Which of 14 crystals that contain indium has a maximum zone-centre phonon frequency without LO shift of 399 cm⁻¹, within 9 cm⁻¹? To answer this, GFN1-xTB calculations are run in tblite on one candidate after another.

Earlier calculations give the volume per atom for each candidate, as shown in the following table.

| candidate | structure | volume per atom (Å³) |
|---|---|---|
| In7As6P | R3 | 27.87 |
| In5As4P | I-4 | 27.75 |
| In5SbAs3P | Cm | 28.87 |
| In4SbAs2P | Amm2 | 29.15 |
| ScGa3In4N8 | Pm | 13.73 |
| In6As3P2N | P31m | 25.20 |
| GaIn6P7 | R3m | 25.89 |
| Al2InAuP4 | Pmm2 | 22.58 |
| In6AsP5 | R3 | 26.85 |
| InB3N4 | P-43m | 8.20 |
| AlGa3InAs5 | R3m | 23.76 |
| Al3In3AsP5 | P3m1 | 23.85 |
| In3AsP2 | C222 | 27.03 |
| InP | zinc blende | 26.66 |

Among crystals that contain indium, earlier results show that those with a larger volume per atom mostly have a lower maximum zone-centre phonon frequency without LO shift. This trend guided the choice of candidates.

1. As a starting point, GaIn6P7 is calculated, giving a maximum zone-centre phonon frequency without LO shift of 362 cm⁻¹.
2. This is too low, so a crystal with a smaller volume per atom is tried next: Al3In3AsP5, whose volume per atom is 23.85 Å³. It gives 391 cm⁻¹.

With this result the search is complete: this crystal is the one that was looked for, and it took two runs to find it.